At which biaxial strain in the (001) plane does the mean nearest-neighbour distance of PtSn3P2 (P1) come to 2.5119 Å, within 0.0010 Å? The question is addressed by calculations with PET-MAD-S 1.6, carried out in UPET. Calculations are available only at -2.4, -1.6, -0.8 and 0 %, so the question can be answered only for these settings.

The search begins at 0 %, where the result is 2.5219 Å. Given that stretching a crystal usually moves its atoms apart, and that the present value is too high, the setting -0.8 % follows. Its result is 2.5118 Å. Since the target of 2.5119 Å is met within the tolerance, the search stops here.